This memo sets out a search among 11 crystals that contain germanium for a bulk modulus of 189.07 GPa within 5.00 GPa, calculating one candidate at a time with SevenNet-l3i5 in SevenNet 0.13.0. Earlier calculations give the following values of formation energy for the candidates.

```json
[
  {"candidate": "Mg3Si2GeP6", "structure": "C2", "formation energy (eV/atom)": -0.3429},
  {"candidate": "Si6GeSnO16", "structure": "C2/m", "formation energy (eV/atom)": -2.2958},
  {"candidate": "Si3Ge3Sn2", "structure": "P3m1", "formation energy (eV/atom)": 0.0941},
  {"candidate": "SiGeSn2", "structure": "P-4m2", "formation energy (eV/atom)": 0.0685},
  {"candidate": "Sc2GeTe2Se2", "structure": "R-3m", "formation energy (eV/atom)": -0.6163},
  {"candidate": "HfGeSn2O8", "structure": "P-1", "formation energy (eV/atom)": -2.0681},
  {"candidate": "ZrHfGe2O6", "structure": "P4/mmm", "formation energy (eV/atom)": -2.0293},
  {"candidate": "BaGeO3", "structure": "cubic perovskite", "formation energy (eV/atom)": -2.0728},
  {"candidate": "YNbGe2O8", "structure": "I-4", "formation energy (eV/atom)": -2.2819},
  {"candidate": "Ge3Sn3N8", "structure": "P-6", "formation energy (eV/atom)": 0.1222},
  {"candidate": "ZrSi2Ge2C", "structure": "Imm2", "formation energy (eV/atom)": -0.0159}
]
```

Among crystals that contain germanium, a higher formation energy has generally gone with a lower bulk modulus in earlier results, and the search is steered accordingly.

The first candidate is BaGeO3, with a bulk modulus of 140.97 GPa.

Next comes Si6GeSnO16, chosen for its lower formation energy of -2.2958 eV/atom because the last result was too low, and it yields 258.67 GPa.

Being too high, this points towards a higher formation energy. The candidate YNbGe2O8, with a formation energy of -2.2819 eV/atom, gives 187.05 GPa.

The result lies within tolerance of the target of 189.07 GPa, so the search closes with this crystal.